## Fermi velocity across crystals that contain molybdenum and choice of a crystal with the wanted value

Among 14 crystals that contain molybdenum, one with a Fermi velocity of 8.60 ×10⁵ m/s to within 0.20 ×10⁵ m/s was sought. Candidates were calculated one at a time with r2SCAN in VASP 6.6.1. All crystal structures were relaxed beforehand with PBEsol.

The table that follows gives the mean atomic mass of each candidate, known in advance.

```
candidate          mean atomic mass (u)
TaNbMo2 (Heusler)                   116
Al2Mo (Fmmm)                         50
ScGa2Mo (Pmm2)                       70
Co2IrMo (P4/mmm)                    102
NbMoN2 (P-6m2)                       54
TiMo2 (Fmmm)                         80
VMoN2 (P3m1)                         44
HfMoN2 (P-3m1)                       76
TaCo2Mo (Pmmm)                       99
TaMo2 (I4/mmm)                      124
WMo3 (Cmmm)                         118
WMo (Cmmm)                          140
MoGeSnC (Pmm2)                       75
WMoN2 (P4/mmm)                       77
```

Since, for crystals that contain molybdenum, a higher mean atomic mass has mostly been found together with a higher Fermi velocity, this trend served as a guide for the choice.

The first candidate is VMoN2, with a calculated Fermi velocity of 2.65 ×10⁵ m/s. Below target. Next is TaMo2, chosen for its higher mean atomic mass (124 u), with the result 8.49 ×10⁵ m/s. Because this result lies within the tolerance, this crystal is the one sought, identified after two runs.